Target: a band gap of 0.572 eV within 0.060 eV. Candidates: 8 crystals that contain gallium. Calculations: LAK, VASP 6.6.1, one at a time. The crystal structures were relaxed beforehand with PBE. Already available for all candidates is the mean atomic mass:

| candidate | mean atomic mass (u) |
|---|---|
| YScAlGaN4 (P2/m) | 35.8 |
| Ga4BiSb3 (P-4m2) | 106.6 |
| AlGaCu2Se4 (I-4) | 67.5 |
| HfGa5Co (P4/mmm) | 83.7 |
| LuAlGa2O6 (R3) | 43.7 |
| Ga5As4P (R3m) | 67.9 |
| ScGaAu (P6_3mc) | 103.9 |
| GaIn4As3P2 (R3m) | 81.6 |

In earlier results for crystals that contain gallium, the band gap is mostly smaller where the mean atomic mass is higher. This is used to select among the candidates. The first candidate is HfGa5Co. Its band gap: 0.000 eV. Too low, so a crystal with a lower mean atomic mass is next: Ga5As4P, with mean atomic mass 67.9 u. It gives 1.262 eV. A straight line through the last two results puts the target at a mean atomic mass of about 76.5 u. Nearest among those left: GaIn4As3P2 (81.6 u), which gives 0.576 eV. This meets the target of 0.572 eV, so the search ends with this crystal.